At what biaxial strain in the (100) plane does the strain normal to the plane of WMo3N2 (Imm2) come to 0.92 %, within 0.09 %? This is answered by calculations with PBE, carried out in VASP 6.6.1. The settings covered by the runs are -1.6, -0.8, +0.8 and +1.6 %. No other settings can be checked with this data.

The first run, at +0.8 %, gives −0.41 %. So far the value is too low. It is known that a crystal that is stretched in a plane usually gets thinner across it. This points to −0.8 % as the next setting, and the run there gives 0.43 %. A straight line through the last two runs reaches the target at about −1.73 %. The nearest available setting is −1.6 %, which gives 0.91 %. That lies close enough to the target of 0.92 %, so no further runs are needed.